# Finding the share of Sn replaced by Ge that sets the lattice parameter c of Sn3N4 (P6_3/m)

We look for the share of Sn replaced by Ge at which Sn3N4 (P6_3/m) has a lattice parameter c of 3.09 Å, within 0.02 Å. The runs use PBEsol in the unnamed plane-wave code. The search is limited to 0, 33.3, 66.7, 83.3 and 100 %. Runs at other settings are not possible.

We start at 0 %. The result is 3.44 Å. The first run used an end setting and gave a value that was too high. Only settings on one side remain. The next is 66.7 %, which gives 3.19 Å. The linear estimate is about 93 %. We use 100 %, the nearest setting, and obtain 3.08 Å. That matches 3.09 Å within the tolerance, and the search is done.